This entry documents a search for the biaxial strain in the (001) plane at which Sc5AlIn2N8 (P2) attains a volume per atom of 11.070 Å³ (tolerance 0.020 Å³), using PBEsol in VASP. The search is restricted to the computed settings, namely -2.25, -1.5, -0.75 and 0 %.

The search begins at 0 %, where the result is 11.209 Å³.

As stretching a crystal usually gives it more volume, and the value obtained so far was too high, the search continued with −1.5 %. The result was 10.953 Å³.

From the last two points, a linear estimate puts the target at roughly −0.81 %. The nearest setting is −0.75 %, where the result is 11.080 Å³.

This value lies within the tolerance of the target, and the search stops after three runs.